For SrRuO3 (I4/mcm) I look for the biaxial strain in the (001) plane that brings the volume per atom to 12.447 Å³, give or take 0.020 Å³, using MACE-MPA-0 in MACE. My calculations are restricted to -1, 0, +1 and +2 %, so the answer has to come from those runs.

Starting point: 0 %, giving 12.550 Å³.

The value so far is too high. Since stretching a crystal usually gives it more volume, I moved to -1 %, which gives 12.448 Å³. This is close enough to 12.447 Å³, and the search ends.